The aim is to find, among 10 crystals of three elements, one with a minimum optical phonon frequency of 49.44 cm⁻¹, within 6.00 cm⁻¹. Candidates are calculated one after another with LDA in GPAW 26.7.0.

The bulk modulus of each candidate is known from earlier calculations:

```
candidate,bulk modulus (GPa)
LiAlSn (half-Heusler),51.0
CaMoS4 (I4_1/a),49.8
BeHgS2 (P-4m2),81.9
Al4As3P (P-43m),79.4
NaInF4 (R-3m),77.4
ZrSiS (P4/nmm),149.1
In3As2P (C2),64.3
MgZnSe2 (P3m1),59.9
WMoSe4 (P-6m2),55.4
TaW2Mo (F-43m),296.6
```

For crystals of three elements, earlier results show that the minimum optical phonon frequency is mostly higher where the bulk modulus is higher. This helps in choosing which candidate to try. TaW2Mo is calculated first. The result is 173.58 cm⁻¹. The value lies above the target, so the next candidate needs a lower bulk modulus. ZrSiS, with 149.1 GPa, gives 135.93 cm⁻¹. That is too high, so the next candidate has a lower bulk modulus: In3As2P, with 64.3 GPa. It gives 53.51 cm⁻¹. That matches the target of 49.44 cm⁻¹, so this is the crystal sought. The search stops here.